# Biaxial strain in the (001) plane as a control on the density of ZnCd2HgS4 (Pm)

The task was to find the biaxial strain in the (001) plane that brought the density of ZnCd2HgS4 (Pm) to 5.442 g/cm³, within 0.010 g/cm³. Calculations were done with SevenNet-l3i5+D3(BJ) in SevenNet. Only the settings -3, -1.5, 0, +1.5 and +3 % were accessible to the calculations.

A first run at +1.5 % gave 5.311 g/cm³.

-1.5 % came next and gave 5.442 g/cm³. It was chosen because the value had been too low and stretching a crystal usually lowers its density.

This met the target of 5.442 g/cm³ within the tolerance after two runs in total.